The aim was to find the strain along [110] under uniaxial stress for which the volume per atom of BaTe (rock salt) equals 42.06 Å³ to within 0.02 Å³. To this end, PBEsol calculations were run with VASP. Runs are available at -1.5, -0.75, 0, +0.75 and +1.5 % only.

The first run, at −1.5 %, gave 41.60 Å³. So far the result is too low. It is known that stretching a crystal usually gives it more volume. Accordingly, 0 % is chosen as the next setting, and 41.83 Å³ is obtained. Drawing a straight line through the last two points yields about +1.50 % for the target. The next run was therefore performed at +1.5 %, giving 42.06 Å³. The target of 42.06 Å³ is thus met within the tolerance, and the search is ended after three runs.